The question is which of 11 crystals of space group F-43m has a mean nearest-neighbour distance of 2.40 Å, within 0.02 Å. We calculate the mean nearest-neighbour distance one candidate at a time with PBEsol in Quantum ESPRESSO 7.5. The mean atomic mass of each candidate is already known and is listed below.

\begin{tabular}{lr}
\hline
candidate & mean atomic mass (u) \\
\hline
ZnCdNi4O8 & 39 \\
BaSrNiAsO6 & 45 \\
BeFeCoSi & 38 \\
BaGaCuH6 & 31 \\
AlNi4CuSe8 & 68 \\
Li2GaRh & 47 \\
GaNi4CuSe8 & 71 \\
SrCaScGeO6 & 34 \\
KCaNbSnO6 & 39 \\
TaNbRuW & 140 \\
BaCaScTaO6 & 50 \\
\hline
\end{tabular}

Among crystals of space group F-43m, those with a higher mean atomic mass mostly have a larger mean nearest-neighbour distance as well, judging by earlier results. That shapes which candidate we try.

First up is ZnCdNi4O8, with a mean nearest-neighbour distance of 1.95 Å.

We fell short, so the next pick has a higher mean atomic mass. That is GaNi4CuSe8, with 71 u, giving 2.40 Å.

The search is done, since this crystal is the match. Total: two runs.